**Finding the biaxial strain in the (100) plane that gives InAgCl4 (C2/m) a wanted band gap**

Calculations with r2SCAN in VASP 6.6.1 are used to determine the biaxial strain in the (100) plane at which the band gap of InAgCl4 (C2/m) comes to 2.248 eV, within a tolerance of 0.003 eV. Before these calculations, the crystal structures had been relaxed with a different method, namely PBE+D3(BJ). Runs can be made at -1.5, -0.75, 0, +0.75 and +1.5 %, but not at values in between or beyond these.

Starting at 0 %, we obtain 2.229 eV.

The result is too low, but a single run leaves the direction open. A second calculation at -0.75 % gives 2.250 eV. The result is close enough to the target value of 2.248 eV to fall within the tolerance, and the search is complete after two runs.